## Picking from crystals that contain titanium by density of states near the Fermi level

Which of these 9 crystals that contain titanium reaches a density of states near the Fermi level of 0.678 states/eV per atom within 0.020 states/eV per atom? Running them in turn with PBEsol in the unnamed plane-wave code. Known from earlier runs: the mean nearest-neighbour distance of each candidate. See the table.

```
candidate   structure  mean nearest-neighbour distance (Å)
LiTi2          I4/mmm                                2.731
TiNi2Pt2Mo         Cm                                2.621
Ti2TaWSi4        Pmm2                                2.607
Ti2CrN3          Immm                                2.055
ZrTiSn2        Pmn2_1                                2.797
Ti2V2SiGe        P4mm                                2.536
TiTa2Nb2N5       C2/m                                2.126
YTiGa          P4/nmm                                2.816
HfTiN2          P-6m2                                2.168
```

Earlier results on crystals that contain titanium: mean nearest-neighbour distance and density of states near the Fermi level mostly rise together. A larger mean nearest-neighbour distance usually means a higher density of states near the Fermi level. This guides which candidate to try.

1. Ti2V2SiGe first. Result: 0.557 states/eV per atom.
2. Too low a result points to a larger mean nearest-neighbour distance, and TiNi2Pt2Mo, at 2.621 Å, is calculated next, yielding 0.679 states/eV per atom.

That matches the target of 0.678 states/eV per atom. This is the crystal we looked for.